Which of 8 crystals of space group Cm has an effective electron mass of 0.10 mₑ, within 0.01 mₑ? To answer this, we run PBE+D3(BJ) calculations in GPAW 26.7.0, one candidate at a time. Before these calculations, we relax the crystal structures with PBEsol. From earlier calculations, I already know the minimum direct gap of every candidate:

```
candidate   minimum direct gap (eV)
AlGaIn2Se6                    1.209
AlGaS3                        1.401
AlGaO3                        3.417
Ga4In2AsP5                    0.614
AlGaSe3                       1.003
Be3CdTe4                      2.118
Mg3CdTe4                      1.835
MgZnCd2Te4                    1.128
```

The choice follows a trend from earlier results. In crystals of space group Cm, the effective electron mass is mostly larger when the minimum direct gap is larger.

For the first candidate, Mg3CdTe4, we obtain 0.15 mₑ. With the result above the target, we turn to a smaller minimum direct gap. The candidate AlGaIn2Se6 has a minimum direct gap of 1.209 eV and gives 0.26 mₑ. The result for AlGaIn2Se6 moves away from the target, against the rule of thumb, so the minimum direct gap is not all that counts. We continue the search. Because the result is too high, we move to a smaller minimum direct gap and choose AlGaSe3 (1.003 eV). Its result is 0.17 mₑ. A straight line through the last two results places the target at a minimum direct gap of about 0.843 eV. Of the remaining candidates, Ga4In2AsP5 comes closest (0.614 eV), and it gives 0.11 mₑ. This matches 0.10 mₑ within the tolerance, so the search ends here after four runs.